The goal is a density of 9.28 g/cm³ for RbLiAu2 (P4/mmm), within 0.09 g/cm³. We change the pressure and calculate the density with PET-MAD-S 1.6, using UPET. The available settings are 0, 2, 4 and 8 GPa. No other values can be used.

We start at 0 GPa. The result is 8.73 g/cm³. With 4 GPa we get 9.79 g/cm³. We chose this setting because the last value was too low and pressure raises the density.

From the last two runs, a straight line points to about 2.1 GPa. We use 2 GPa, the nearest available setting. The result is 9.32 g/cm³. The result is within the tolerance. The search is done.

The table below lists all runs in the order in which they were made.

| pressure (GPa) | density (g/cm³) |
|---|---|
| 0 | 8.73 |
| 4 | 9.79 |
| 2 | 9.32 |